# Finding the biaxial strain in the (010) plane at which CO2 (Ima2) reaches a target in-plane stress

For CO2 (Ima2), we searched for the biaxial strain in the (010) plane yielding an in-plane stress of 3.223 GPa within 0.600 GPa, with each run calculated at the PBE+D3(BJ) level in SIESTA 5.4.2. Runs can be carried out only at -2, -1, +1 and +2 %, with no intermediate settings.

At +2 %, the initial run returns 6.154 GPa.

It is known that more stretching needs more tensile stress. As the value reached so far is too high, the search moves to the side this points to, where +1 % gives 3.130 GPa. With this result inside the tolerance, the search stops, having taken two runs in total.